Finding the biaxial strain in the (0001) plane that gives ZnAl2 (P-3m1) a chosen volume per atom

The aim is to find the biaxial strain in the (0001) plane at which ZnAl2 (P-3m1) has a volume per atom of 15.1 Å³, within 0.1 Å³. The runs use PET-OMAD-S in UPET. The possible settings are -3, -2, -1 and 0 %. Values between them were not calculated.

The first run is made at 0 %. The result is 15.6 Å³. So far the value was too high. The search moved to −1 % because stretching a crystal usually gives it more volume. This run gave 15.4 Å³. The step went in the right direction but fell short. At −2 %, further along, the value is 15.3 Å³. The target is still further on. The next run is made at −3 %. It gives 15.1 Å³. This is within the tolerance, and the search ended.